This section identifies which of 11 crystals of space group P31m reaches a minimum optical phonon frequency of 87 cm⁻¹ to within 2 cm⁻¹. Each candidate is calculated in turn with PET-MAD-S 1.6 in UPET.

Values of mean nearest-neighbour distance for all candidates, known from earlier calculations, are collected in the table below.

| candidate | mean nearest-neighbour distance (Å) |
|---|---|
| Ga6SbAs5 | 2.4719 |
| TiWN | 2.0680 |
| Ga5SbAs6 | 2.4895 |
| Al5GaN6 | 1.8930 |
| Al3Ga2InSb6 | 2.6776 |
| Ta4CN | 2.1612 |
| Al2Ga3InP3N3 | 2.0743 |
| ScAl2B3N6 | 1.6580 |
| In6SbAs2P3 | 2.5978 |
| Al5GaP6 | 2.3676 |
| Al3Ga2InP6 | 2.3799 |

For crystals of space group P31m, earlier results indicate that the minimum optical phonon frequency is mostly lower where the mean nearest-neighbour distance is larger. This trend guides the search. Al5GaP6 is calculated first and gives a minimum optical phonon frequency of 105 cm⁻¹. Being above the target, the result calls for a larger mean nearest-neighbour distance. The next candidate, Ga5SbAs6 at 2.4895 Å, gives 47 cm⁻¹. Drawing a straight line through the last two points gives a mean nearest-neighbour distance of about 2.4054 Å for the target. Al3Ga2InP6, with 2.3799 Å, is the nearest of those left and gives 88 cm⁻¹. This crystal is therefore the one sought, found after three runs.